# Films that contain arsenic screened by electron affinity

This search looked among 9 films that contain arsenic for one with an electron affinity of 4.287 eV, within 0.040 eV. Candidates were calculated one after another using revPBE in SIESTA. Relaxed structures were taken from prior PBEsol calculations. The band gap of each candidate was known from earlier calculations and is listed below.

| candidate | crystal structure | film | band gap (eV) |
|---|---|---|---|
| InAs(110) | zinc blende | 4.3 Å | 1.7 |
| In2AsN(11-20) | P3m1 | 5.8 Å | 0.5 |
| Al2GaIn3As3P3(010) | Cm | 6.1 Å | 0.5 |
| MgSnAs2(11-20) | R3m | 8.6 Å | 0.7 |
| Tl3AsSe3(11-20) | R3m | 9.7 Å | 1.2 |
| AlGaInAs3(010) | Cm | 8.2 Å | 1.2 |
| Ga3SbAs2(010) | Imm2 | 18.5 Å | 0.7 |
| AlAs(10-10) | wurtzite | 6.9 Å | 1.6 |
| NaLiAsPN4(100) | I-4 | 12.4 Å | 1.2 |

The choice of the next candidate was guided by earlier results for films that contain arsenic: in these, a larger band gap was mostly found together with a smaller electron affinity.

1. The search began with Al2GaIn3As3P3(010), whose electron affinity came out as 4.533 eV.
2. The value exceeded the target, so the search moved to a larger band gap, taking MgSnAs2(11-20) (0.7 eV). It gave 4.286 eV.

The value was within the tolerance, so this crystal was taken as the result of the search.